Among 13 crystals that contain lithium, the aim is to find one whose density of states near the Fermi level is 0.194 states/eV per atom, within 0.010 states/eV per atom. Each candidate is calculated in turn with rSCAN using GPAW. Already available for all candidates is the mean atomic mass, listed here:

| candidate | mean atomic mass (u) |
|---|---|
| LiPd2Ge (Heusler) | 73.1 |
| Li2AlAg (F-43m) | 37.2 |
| LiPd2Si (Heusler) | 62.0 |
| Li4RhH4 (I4/m) | 15.0 |
| Li2AlRh (F-43m) | 35.9 |
| LiAg (CsCl type) | 57.4 |
| LiAl (Fd-3m) | 17.0 |
| LiAl2Rh (Heusler) | 41.0 |
| LiIn2Rh (Heusler) | 84.9 |
| Li4BiH4 (I4/m) | 26.8 |
| LiGa2Rh (Heusler) | 62.3 |
| Li2Pt (P6_3/mmc) | 69.7 |
| Li2AlPt (F-43m) | 59.0 |

For crystals that contain lithium, earlier results suggest that the density of states near the Fermi level is mostly higher where the mean atomic mass is higher. The choice of candidates follows this trend.

The search starts with Li2AlAg, whose density of states near the Fermi level comes out as 0.309 states/eV per atom. To bring the value down, a crystal with a lower mean atomic mass is chosen: Li4RhH4, at 15.0 u. It gives 0.126 states/eV per atom. Joining the last two results with a straight line points to a mean atomic mass of roughly 23.2 u. Of those left, Li4BiH4, at 26.8 u, is nearest. It gives 0.195 states/eV per atom. The result for Li4BiH4, 0.195 states/eV per atom, meets the target, ending the search after three runs.